For BeO (P4_2/mnm), I searched for the strain along [100] under uniaxial stress that brings the band gap to 7.01 eV ± 0.01 eV. All runs used PBEsol in FLEUR. The crystal structures were relaxed beforehand with r2SCAN. Calculations can be carried out at 0, +1.5, +3 and +4.5 % and at no other setting.

The first run, at 0 %, gave 7.12 eV.

Because the first result was too high at the extreme setting, only one side of the range is left to search. I took +3 % next and obtained 7.01 eV.

The result lies within the tolerance of the target, so no further runs are needed.